# Finding the pressure that gives H6C12S4N2Cl2O (P-1) the lattice parameter b we want

This example shows how to search for the pressure that brings the lattice parameter b of H6C12S4N2Cl2O (P-1) to 11.4772 Å, within 0.0500 Å. Each run is an r2SCAN+D3(BJ) calculation in the unnamed plane-wave code. Only the following settings are available for the runs: 0, 1.5, 3 and 6 GPa.

We begin at 0 GPa, which gives 12.0905 Å. At the moment the value is too high. It helps to recall that pressure usually shortens the lattice parameters. Following this, we choose 1.5 GPa, and the result is 11.6800 Å.

We moved in the right direction, but not by enough. The next run is further on, at 3 GPa, and gives 11.4606 Å. This lies within the tolerance, so the search is finished after three runs. For the record, interpolation between the runs puts exactly 11.4772 Å at about 2.89 GPa.